**Matching a wanted maximum zone-centre phonon frequency without LO shift within crystals of space group Cmm2 that contain oxygen**

This search looks among 13 crystals of space group Cmm2 that contain oxygen for one whose maximum zone-centre phonon frequency without LO shift is 969 cm⁻¹ within 6 cm⁻¹, calculating candidates one by one with SevenNet-l3i5 in SevenNet.

For each candidate, the mean nearest-neighbour distance has already been calculated, and these values are collected in the following table.

```
candidate   mean nearest-neighbour distance (Å)
WMoO6                                      1.82
W2SiGeO8                                   1.89
Hf2SiGeO8                                  1.89
Hf2TaWO8                                   2.04
HfGe2SnO8                                  1.95
NbIr2RuO8                                  1.99
Ba2SrZr3O9                                 2.26
Ba3Ti2SnO9                                 2.13
Si2GeSnO8                                  1.83
SiGePb2O8                                  1.91
Hf2TiNbO8                                  2.04
Zr2SiGeO8                                  1.89
SiGeSn2O8                                  1.89
```

Previous results for crystals of space group Cmm2 that contain oxygen suggest that their maximum zone-centre phonon frequency without LO shift mostly falls as the mean nearest-neighbour distance rises, being lower where the mean nearest-neighbour distance is larger. This relation guided which candidates were tried. For the first candidate, SiGePb2O8, the calculation gives 710 cm⁻¹. This is too low, so a crystal with a smaller mean nearest-neighbour distance comes next: WMoO6, whose mean nearest-neighbour distance is 1.82 Å. It gives 965 cm⁻¹. The search thus ends with this crystal as the one that was sought.